The task is to find, among 11 crystals of space group Amm2 that contain selenium, a crystal with a maximum zone-centre phonon frequency without LO shift of 184.11 cm⁻¹, within 40.00 cm⁻¹. Each candidate is calculated in turn with SevenNet-0 in SevenNet 0.13.0. For each candidate, the volume per atom is known from earlier calculations and appears below.

| candidate | volume per atom (Å³) |
|---|---|
| NbSe2F | 27.8 |
| Zr3TiSe8 | 30.5 |
| Mg2SeSO8 | 12.1 |
| MgHg3Se2S2 | 28.0 |
| MgCd3Se2S2 | 27.3 |
| Ag2Au2SeO | 21.6 |
| FeAuSe2 | 22.5 |
| Ag2Au2SeS | 23.1 |
| Cd2SeSO8 | 14.6 |
| Ag2Au2TeSe | 25.2 |
| ZrHf3Se8 | 23.6 |

We let earlier results for crystals of space group Amm2 that contain selenium guide the choice. In those, the ones with a larger volume per atom mostly have a lower maximum zone-centre phonon frequency without LO shift.

We start with FeAuSe2, whose maximum zone-centre phonon frequency without LO shift comes out as 296.60 cm⁻¹. That is too high, so the next candidate should have a larger volume per atom: ZrHf3Se8, with 23.6 Å³. It gives 188.87 cm⁻¹. This crystal is the one we were looking for, and the search stops here.